The aim is to find, among 10 crystals that contain gallium, one with a minimum direct gap of 3.12 eV to within 0.09 eV. I compute the minimum direct gap for one candidate at a time using PBE in VASP. From earlier calculations, I have the following values of mean nearest-neighbour distance for the candidates.

```
candidate         mean nearest-neighbour distance (Å)
GaSb2P3 (P3m1)                                  2.510
Ga2O3 (Ia-3)                                    1.969
VGaO4 (Pmc2_1)                                  1.871
Y2Sc4GaN7 (R3m)                                 2.286
ScGaN2 (P-3m1)                                  2.194
Li2AlGaO4 (C2/m)                                1.993
Ga3AsP2 (Imm2)                                  2.398
Al5GaSb6 (Cm)                                   2.696
GaAlAs2 (Cm)                                    2.483
Ga6AsP5 (C2)                                    2.390
```

In earlier results for crystals that contain gallium, candidates with a larger mean nearest-neighbour distance mostly showed a smaller minimum direct gap. I choose the next candidate accordingly.

1. A first calculation for Li2AlGaO4 yields 4.75 eV.
2. The result exceeds the target. I therefore choose GaAlAs2, whose mean nearest-neighbour distance is larger at 2.483 Å, and obtain 0.83 eV.
3. From a linear estimate based on the last two results, I expect the target near a mean nearest-neighbour distance of 2.197 Å. The nearest remaining candidate is ScGaN2, at 2.194 Å, which yields 1.01 eV.

I conclude the search after three runs without finding the wanted crystal. The search rule, together with the computed values, places the required mean nearest-neighbour distance between 1.993 Å and 2.194 Å, and none of the candidates not yet tried lies there. Of all results, the value for Li2AlGaO4, 4.75 eV, came closest.